# Locating a crystal with a chosen band gap among crystals of space group Cc

Our target is a band gap of 1.6 eV, within 0.1 eV, among 12 crystals of space group Cc. Candidates are calculated one at a time with PBE in VASP 6.6.1.

The mean nearest-neighbour distance of each candidate is known from earlier calculations and is listed below.

\begin{tabular}{lr}
\hline
candidate & mean nearest-neighbour distance (Å) \\
\hline
NbVO5 & 1.78 \\
GeO2 & 1.76 \\
HfAu2S3 & 2.34 \\
Al3SbP2 & 2.43 \\
TaSbO5 & 1.94 \\
AlGa2Sb3 & 2.69 \\
GaP3O9 & 1.56 \\
Ca2YNbO6 & 2.07 \\
GaInTe3 & 2.69 \\
CoNi2Ru & 2.50 \\
Zr2N2O & 2.07 \\
AlGaInP3 & 2.41 \\
\hline
\end{tabular}

Among crystals of space group Cc, a larger mean nearest-neighbour distance has mostly gone together with a smaller band gap in earlier results. This trend guides which candidate we try next. Calculating Zr2N2O first, we find a band gap of 2.1 eV. To bring the result down, we pick a crystal with a larger mean nearest-neighbour distance, namely HfAu2S3 (2.34 Å), and obtain 2.1 eV. Being above the target, this calls for a candidate with a larger mean nearest-neighbour distance. CoNi2Ru, at 2.50 Å, gives 0.0 eV. The last two results, joined by a straight line, suggest a mean nearest-neighbour distance of about 2.38 Å. Among the remaining crystals, AlGaInP3 with 2.41 Å is closest. Its result is 1.6 eV. That result lies within the tolerance, which makes this crystal the one sought. The search took four runs in total.